**Target Debye temperature in crystals that contain indium**

Target: a Debye temperature of 557 K, within 6 K. Candidates: 10 crystals that contain indium. Method: PET-OMAD-S in UPET, one candidate at a time.

Earlier calculations provide the mean nearest-neighbour distance for all candidates, as listed here.

| candidate | mean nearest-neighbour distance (Å) |
|---|---|
| InBO3 (R-3c) | 1.5389 |
| Al2GaInSb3As (Pm) | 2.5874 |
| In2Te5 (I4/m) | 2.8584 |
| In3Ag3Te5Se (Cm) | 2.8603 |
| InCdS2Br (C2/m) | 2.6263 |
| GaIn3As2P2 (R3m) | 2.5087 |
| GaInAsP (Pm) | 2.4354 |
| In2BAsP2 (Imm2) | 2.1878 |
| InB2Bi2As (Cm) | 2.2787 |
| AlIn4Sb2As3 (R3m) | 2.6215 |

Earlier results for crystals that contain indium show that those with a larger mean nearest-neighbour distance mostly have a lower Debye temperature. This guides the choice. We start with In3Ag3Te5Se. It gives 192 K. This is too low. So a crystal with a smaller mean nearest-neighbour distance is next: InBO3, with 1.5389 Å. It gives 558 K. This crystal is the match. The search took two runs.